At which strain along [0001] under uniaxial stress does the volume per atom of ScTiC2 (R-3m) come to 11.01 Å³ within 0.01 Å³? This was determined from a series of PBEsol calculations performed with VASP 6.6.1. Runs are available at -2, -1, 0, +1 and +2 % and at no other settings.

We began at 0 %, which yields 11.06 Å³. Given that stretching a crystal usually gives it more volume, and that the value found so far is too high, the search continues at −2 %. The result there is 10.97 Å³. The last two values, joined by a straight line, point to about −1.1 %. Since −1 % is the closest available setting, it was used next and gives 11.01 Å³. This lies within the tolerance, and the search ends here.